Matching a required volume per atom within crystals that contain iron

This section searches 14 crystals that contain iron for a volume per atom of 12.26 Å³ ± 0.20 Å³. Calculations use PBE+U in VASP, one candidate at a time.

The candidates and their known mean atomic mass:

| candidate | structure | mean atomic mass (u) |
|---|---|---|
| VFe3O6 | R3 | 31.4 |
| Fe3CuO2F6 | P2_1/c | 31.4 |
| FeHg3OF6 | P6_3mc | 71.6 |
| ZnFe8Ni3O16 | Pmm2 | 33.7 |
| TlFeNiO4 | Pnma | 54.7 |
| Li3Fe2BiO6 | C2/m | 36.5 |
| NaFeSe2O8 | C2/m | 30.4 |
| Y2Fe2O5 | Pbam | 41.1 |
| Rb4Fe3O6 | C2/m | 46.6 |
| Eu2Fe4AsP3 | Amm2 | 69.5 |
| FeSi2Pb2O7 | P-42_1m | 53.2 |
| MnFeBi2O6 | P2_1/c | 62.5 |
| MnIn2FeO6 | P2_1/c | 43.6 |
| GeFe2O4 | I4_1/amd | 35.5 |

Earlier results for crystals that contain iron show that those with a higher mean atomic mass mostly have a larger volume per atom. This guides the choice of candidates.

The search starts with TlFeNiO4, which gives 11.76 Å³.

The value is too low. Eu2Fe4AsP3, whose mean atomic mass is higher at 69.5 u, is calculated next and gives 16.47 Å³.

Above target. A candidate with a lower mean atomic mass is taken: MnFeBi2O6, mean atomic mass = 62.5 u, giving 12.46 Å³.

Search complete: this crystal meets 12.26 Å³.